At which biaxial strain in the (001) plane does the mean nearest-neighbour distance of GaInTeSe (Fmmm) reach 2.7518 Å within 0.0010 Å? Determined by calculations with PBE in GPAW 26.7.0. Runs are possible only at 0, +0.75, +1.5 and +2.25 %.

The first run, at +0.75 %, gives 2.7435 Å.

+2.25 % comes next, because the value is too low and stretching a crystal usually moves its atoms apart. It yields 2.7599 Å.

A straight line through the last two results points to about +1.51 %. The nearest setting, +1.5 %, gives 2.7517 Å.

That matches 2.7518 Å within tolerance, and the search stops here, after three runs.